A search by work function among films that contain nickel

Which of these 10 films that contain nickel has a work function of 3.64 eV, within 0.02 eV? Each candidate is calculated in turn, with PBE in GPAW. From earlier calculations, the mean nearest-neighbour distance is known for every candidate. It is listed below.

| candidate | crystal structure | film | mean nearest-neighbour distance (Å) |
|---|---|---|---|
| Ni2SiGe(010) | Pmc2_1 | 5.8 Å | 2.2846 |
| Ta2Ni(101) | I4/mcm | 9.6 Å | 2.5436 |
| Ni2B(101) | I4/mcm | 8.1 Å | 2.0489 |
| Fe2Ni(001) | I4/mmm | 11.1 Å | 2.4974 |
| CoNiGe2(010) | Pmc2_1 | 5.9 Å | 2.3099 |
| Fe2NiRu2(001) | – | 7 Å, Ru at the surface | 2.4675 |
| NiPtSiGe(110) | P4mm | 4.8 Å | 2.4402 |
| CoNiSi4(110) | I4_1/amd | 3.8 Å | 2.3041 |
| Cs2Ni3Se4(110) | Fmmm | 8.1 Å | 2.5948 |
| Ni2Ge3(10-10) | P-3m1 | 3.5 Å | 2.3341 |

Earlier data on films that contain nickel help here. Those with a larger mean nearest-neighbour distance tend to have a smaller work function. So the mean nearest-neighbour distance points to the next candidate.

The search begins with Ni2SiGe(010), whose work function is 4.34 eV. The result is above the target. So the next pick is Cs2Ni3Se4(110), with a larger mean nearest-neighbour distance of 2.5948 Å. It gives 3.65 eV. Cs2Ni3Se4(110) reaches the target with 3.65 eV.